Search for the strain along [0001] under uniaxial stress that brings the uniaxial stress of NaScO2 (R-3m) to -4.02 GPa, within 0.40 GPa, using PBE calculations in GPAW 26.7.0. Calculations are limited to the settings -2.4, -1.2, +1.2 and +2.4 %.

At +2.4 % the result is 3.81 GPa. As the value is too high and more stretching needs more tensile stress, the search moves to +1.2 %. This gives 1.93 GPa. The last two runs, joined by a straight line, meet the target at roughly -2.6 %. Using -2.4 %, the nearest available, gives -3.99 GPa. This is close enough to -4.02 GPa, so the search ends here, after three runs.